Locating a crystal with a given effective electron mass among crystals of three elements

An effective electron mass of 3.924 mₑ is wanted, within 0.100 mₑ. The candidates are 12 crystals of three elements. Each is calculated in turn, with BLYP in SIESTA. The band gap of each candidate is known from earlier calculations. The values are listed below.

| candidate | structure | band gap (eV) |
|---|---|---|
| Ga4GeO8 | C2/m | 1.5 |
| ScInN2 | Cm | 1.2 |
| V2CdO6 | C2/m | 2.4 |
| Si2SnO6 | C222 | 2.8 |
| Sc2BN3 | P6_3mc | 2.0 |
| Li2AgCl3 | C2/m | 3.1 |
| Li2AgH3 | C2/m | 1.3 |
| Be4CdS5 | R3m | 1.7 |
| TiSiO4 | F-43m | 3.9 |
| Mg2SeS | P3m1 | 2.8 |
| Sc2C3N6 | C2/m | 1.7 |
| NaTaO3 | P4/mbm | 2.2 |

Earlier results for crystals of three elements show that those with a larger band gap mostly have a larger effective electron mass. This is used to guide the choice. The search begins with Li2AgCl3. It gives 0.459 mₑ. The result is too low. A larger band gap is therefore sought. TiSiO4 is chosen (3.9 eV), and it gives 3.863 mₑ. This crystal is accordingly the one looked for, and no further crystals are examined.